### Search over biaxial strain in the (001) plane for a target volume per atom in Ti3Pt3SiGe2 (I-4m2)

Using VASP with PBE, we look for the biaxial strain in the (001) plane at which the volume per atom of Ti3Pt3SiGe2 (I-4m2) comes to 18.182 Å³, to within 0.050 Å³. At settings other than 0, +1.5, +3 and +4.5 %, no runs can be done.

Starting at 0 % yields 17.618 Å³. Next is +1.5 %, chosen because stretching a crystal usually gives it more volume and the value so far is too low. It gives 17.829 Å³. From the last two results, a straight line suggests roughly +4.0 %. The nearest choice is +4.5 %, which gives 18.295 Å³. The target lies between the results at +1.5 % and +4.5 %, so +3 % is next. It gives 18.054 Å³. No setting meets the tolerance. The neighbouring settings +3 % and +4.5 % bracket the target of 18.182 Å³, but neither result lies close enough. Closest is +4.5 %, at 18.295 Å³. A straight line between the two results reaches the target at about +3.8 %.